The aim is to find the biaxial strain in the (001) plane for which GaSb (zinc blende) has a mean nearest-neighbour distance of 2.669 Å, with a tolerance of 0.002 Å. Each run is a calculation with SevenNet-l3i5 in SevenNet. Calculations are available only at the following settings: -2, -1, 0, +1 and +2 %.

At −1 %, the first run gives 2.660 Å. The value so far is too low. Since stretching a crystal usually moves its atoms apart, the next run moves to +1 %, which gives 2.682 Å. A straight line through the last two runs reaches the target at about −0.2 %. The nearest setting available is 0 %, which gives 2.670 Å. This is within the tolerance, so the search stops here.